At which volume per atom does the pressure of Mg (diamond) reach 12.5 GPa, within 0.7 GPa? This question is answered by calculations with r2SCAN in the unnamed code. Each run must use one of the following settings: 25.59, 37.178, 38.794, 42.027 and 45.26 Å³.

The first run, at 42.027 Å³, gives -0.5 GPa. Because the current value is too low and a smaller volume means a higher pressure, the setting is moved accordingly. The run at 37.178 Å³ gives 1.1 GPa. Since the previous step did not go far enough, the search continues at 25.59 Å³, with the result 12.3 GPa. This agrees with the target of 12.5 GPa within the tolerance, which concludes the search after three runs.